What pressure gives MgSiO3 (Cm) a band gap of 3.99 eV, within 0.03 eV? HSE06@PBE calculations in GPAW provide the answer. Before these calculations, all structures had been relaxed with r2SCAN. Calculations are available only at 0, 2.5, 5 and 10 GPa.

A first run at 0 GPa yields 3.44 eV.

Too low at the end of the range: the first run leaves only one side to search. Running 5 GPa next gives 3.99 eV. That is close enough to 3.99 eV. The search needed two runs in all.